This search looked among 9 crystals of two elements for one with a band gap of 2.57 eV, within 0.20 eV, calculating one candidate after another with mBJ in VASP 6.6.1. The crystal structures had been relaxed with PBE beforehand.

Each candidate's mean atomic mass, known beforehand, is given in the table below.

<table>
<tr><th>candidate</th><th>structure</th><th>mean atomic mass (u)</th></tr>
<tr><td>GeTe</td><td>rock salt</td><td>100.1</td></tr>
<tr><td>MgO2</td><td>R-3m</td><td>18.8</td></tr>
<tr><td>GaP</td><td>wurtzite</td><td>50.3</td></tr>
<tr><td>HgS</td><td>wurtzite</td><td>116.3</td></tr>
<tr><td>In2O3</td><td>Pbcn</td><td>55.5</td></tr>
<tr><td>SiS2</td><td>I-42d</td><td>30.7</td></tr>
<tr><td>SnO2</td><td>I4/m</td><td>50.2</td></tr>
<tr><td>SiGe</td><td>Pmm2</td><td>50.4</td></tr>
<tr><td>SrF2</td><td>Pnma</td><td>41.9</td></tr>
</table>

The choice was guided by earlier results for crystals of two elements, in which a higher mean atomic mass mostly went with a smaller band gap. The calculation for SiS2, taken first, gave 4.21 eV. The value was above the target. A higher mean atomic mass was needed, and SnO2, at 50.2 u, gave 3.24 eV. A straight line through the last two results put the target at a mean atomic mass of about 63.7 u. Of the candidates left, In2O3 came nearest, at 55.5 u, and gave 2.62 eV. Its result matched 2.57 eV within the tolerance, which made it the crystal looked for.